This search asks which of 12 crystals of three elements reaches a minimum direct gap of 1.6 eV, within 0.1 eV. The minimum direct gap is computed for a single candidate at each step, with PBE in Elk 10.4.9. The geometries used here come from an earlier relaxation with LDA. The table below gives the known mean atomic mass of each candidate.

| candidate | structure | mean atomic mass (u) |
|---|---|---|
| PbTiO3 | cubic perovskite | 60.6 |
| ZrSnO4 | Cmmm | 45.7 |
| BaCa2Bi2 | P-3m1 | 127.1 |
| Zn4SeS3 | P3m1 | 54.6 |
| KNaH2 | P4/mmm | 16.0 |
| ZrTiO4 | P-4m2 | 33.8 |
| Al6As5P | P3m1 | 47.3 |
| RbLaF4 | R-3m | 50.1 |
| NaSnP | P6_3mc | 57.6 |
| HfSnO4 | Cmmm | 60.2 |
| CuSbBr4 | P2/m | 84.2 |
| NaTaO3 | cubic perovskite | 50.4 |

For crystals of three elements, earlier results suggest a simple guide: a higher mean atomic mass usually comes with a smaller minimum direct gap.

The first candidate is HfSnO4, with a minimum direct gap of 2.6 eV.

Since the result is above the target, we pick a crystal with a higher mean atomic mass, namely CuSbBr4 (84.2 u). It gives 0.9 eV.

The value falls short, so we look for a lower mean atomic mass. PbTiO3 has 60.6 u and gives 1.6 eV.

That lies close enough to 1.6 eV, so this is the crystal the search was meant to find.